Using PBE in FLEUR, the minimum direct gap is calculated for one candidate after another, in order to find which of 11 crystals that contain silicon reaches 1.195 eV within 0.090 eV. The structures entering these calculations were taken from an earlier relaxation with PBEsol.

The mean atomic mass is known for every candidate and is given in the following table.

| candidate | mean atomic mass (u) |
|---|---|
| SrGaSiH (P3m1) | 46.6 |
| OsSi (P2_13) | 109.2 |
| SiGe7 (C2/m) | 67.1 |
| Si5PbN8 (R-3m) | 32.8 |
| SiGe3 (P6_3mc) | 61.5 |
| MgSiN2 (P-6m2) | 20.1 |
| TiSi3C4 (P-4m2) | 22.5 |
| Ti3SiO8 (Cmmm) | 25.0 |
| HfSiO4 (P2_1/c) | 45.1 |
| Si3SnC4 (P3m1) | 31.4 |
| Si3Sn (P-4m2) | 50.7 |

The choice is guided by earlier results for crystals that contain silicon: where the mean atomic mass is higher, the minimum direct gap mostly takes a smaller value.

For SiGe3, the first candidate, the calculation gives 0.232 eV. To raise the result, the search moves to a lower mean atomic mass: Si5PbN8, with 32.8 u, gives 1.143 eV. As this agrees with the target value of 1.195 eV within the tolerance, this crystal is the one sought.